Matching a chosen elastic constant C12 within a set of crystals that contain silver

This search goes through 11 crystals that contain silver looking for an elastic constant C12 of 30.2 GPa within 2.0 GPa. The elastic constant C12 of each candidate comes from a separate PBE calculation in GPAW.

Earlier calculations give the formation energy of all candidates, collected in the following table.

| candidate | formation energy (eV/atom) |
|---|---|
| LiAgCl2 (P4/mmm) | -1.12 |
| LiGa2Ag (Heusler) | -0.18 |
| ZrZnAgC2 (I-4m2) | 0.45 |
| InAg3 (Cu3Au type) | -0.04 |
| CdAg2Ge (Heusler) | 0.12 |
| GaAgSi (half-Heusler) | 0.17 |
| Ag3I2Br (P-3m1) | -0.31 |
| Ag2Hg (P6/mmm) | 0.09 |
| CdAg (CsCl type) | -0.06 |
| ZnAg2SiSe4 (I-4) | -0.38 |
| Ag3SI (R3) | -0.13 |

Among crystals that contain silver, a higher formation energy has mostly gone with a higher elastic constant C12 in earlier results, and the search uses this to choose candidates.

1. We start with Ag3SI, which gives 39.1 GPa.
2. Above target. Going to a lower formation energy, we calculate Ag3I2Br (-0.31 eV/atom) and get 30.0 GPa.

This crystal meets the target within the tolerance. The search took two runs in total.